The question here is at which strain along [001] under uniaxial stress the density of Ba2ZrTiO6 (Fm-3m) reaches 6.31 g/cm³, within 0.01 g/cm³. It is answered with LDA calculations in VASP. For this question the available runs cover 0, +1, +2 and +3 % only.

The opening run is made at +1 % and comes out at 6.38 g/cm³. The value so far is too high, and since stretching a crystal usually lowers its density, the next setting to try is +2 %, which gives 6.34 g/cm³. A linear estimate from the last two results puts the target near +2.8 %, so the next run is at +3 %, the closest setting available, and gives 6.30 g/cm³. The result lies within the allowed deviation from the target, so the search ends after three runs.